Goal: an ionisation energy of 5.830 eV, within 0.060 eV. Candidates: 10 films that contain tellurium. Method: LDA in GPAW, one candidate per run. All structures had been relaxed with HSE06 first. That is a different method from the one used here. The band gap of every candidate is known from earlier calculations. Here they are.

| candidate | crystal structure | film | band gap (eV) |
|---|---|---|---|
| Ga2GeTe(110) | I-42d | 12.6 Å | 0.50 |
| Sn2Te5(100) | C2/m | 11.7 Å | 0.76 |
| SrGeTeO6(11-20) | P312 | 5.1 Å | 2.13 |
| Pb3TeSe2(110) | P2/m | 7.6 Å | 0.70 |
| Ag2SnTe2Se(010) | Cmc2_1 | 6.7 Å | 0.78 |
| ZnAlSbTe(11-20) | R3m | 6.5 Å | 0.66 |
| TeO2(100) | P2_12_12_1 | 10.7 Å | 2.73 |
| In2GeTe(110) | I-42d | 4.5 Å | 1.24 |
| Sc2TeS2(010) | Immm | 5.1 Å | 1.61 |
| Zn2BeTeSe2(11-20) | P3m1 | 9.9 Å | 1.74 |

Among films that contain tellurium, earlier results link band gap and ionisation energy. A larger band gap mostly means a higher ionisation energy. We pick candidates on that basis. The first candidate is Pb3TeSe2(110). Its ionisation energy comes out as 4.871 eV. Below the target. The next candidate, Sc2TeS2(010), has a larger band gap of 1.61 eV. It gives 5.863 eV. This is the crystal we were looking for.